**Screening crystals of space group Amm2 by density**

Out of 11 crystals of space group Amm2, we look for one with a density of 4.11 g/cm³, within 0.20 g/cm³, and compute the density one candidate at a time with LDA in VASP. Here is the mean atomic mass for all the candidates, known before we begin:

<table>
<tr><th>candidate</th><th>mean atomic mass (u)</th></tr>
<tr><td>Mg3Sc3Tl2</td><td>77.07</td></tr>
<tr><td>Al4P3N</td><td>26.86</td></tr>
<tr><td>In4P3N</td><td>70.78</td></tr>
<tr><td>AlIn3As4</td><td>83.89</td></tr>
<tr><td>BaSrSi12</td><td>40.14</td></tr>
<tr><td>Si3Ge5</td><td>55.93</td></tr>
<tr><td>ZrHfCo4Si2Ge2</td><td>70.69</td></tr>
<tr><td>LiYS2O8</td><td>24.00</td></tr>
<tr><td>Ga4P3N</td><td>48.23</td></tr>
<tr><td>SrHfPt2</td><td>164.07</td></tr>
<tr><td>CaTaNb2O6</td><td>50.28</td></tr>
</table>

Among crystals of space group Amm2, a higher mean atomic mass mostly goes with a higher density, judging by earlier results. That guides our choice here.

We begin with In4P3N and get 5.32 g/cm³.

That is too high, so we pick a crystal with a lower mean atomic mass: Si3Ge5, at 55.93 u, which gives 4.09 g/cm³.

This crystal fits 4.11 g/cm³, and the search ends here after two runs.